We look for the biaxial strain in the (010) plane that brings the maximum zone-centre phonon frequency without LO shift of ZnBeTeSe (Pmm2) to 494.0 cm⁻¹ within 0.8 cm⁻¹, using r2SCAN in the unnamed code. Runs are possible at -3, -2, -1 and 0 %, and at no other setting.

The search begins at 0 %, which gives 482.7 cm⁻¹. Since the first run sits at the end of the range and falls short, the next step goes the only way left. We try −2 % and obtain 494.1 cm⁻¹.

We accept this result, since it falls within the tolerance around the target 494.0 cm⁻¹. The search ends after two runs. Interpolation between the runs puts exactly 494.0 cm⁻¹ at about −1.98 %.